We look for a crystal with a minimum direct gap of 5.383 eV, within 0.200 eV, among 9 crystals of three elements. Each candidate is calculated separately with HSE06, using VASP. The crystal structures used here had been relaxed beforehand with PBEsol. The table below gives the known mean atomic mass of every candidate.

```
candidate  structure  mean atomic mass (u)
CsLuS2      P6_3/mmc                  93.0
LaAlO3        I4/mcm                  42.8
Zn3CdTe4          Pm                 102.4
RhAsTe         P2_13                 101.8
Ca2MgO3         Immm                  25.4
Sr2NCl          R-3m                  56.2
Li2AgCl3        Immm                  38.0
MgBi2O6         C2/m                  59.8
Cu2SnS3           Cc                  57.0
```

Previous work on crystals of three elements indicates that a higher mean atomic mass usually accompanies a smaller minimum direct gap. This relation helps decide which candidate to try next.

1. The first candidate is Ca2MgO3, and its minimum direct gap comes out as 5.919 eV.
2. The result lies above the target, so the next choice is Li2AgCl3, with a higher mean atomic mass of 38.0 u. This gives 5.306 eV.

This is the crystal the search was looking for, so no further candidates need to be checked.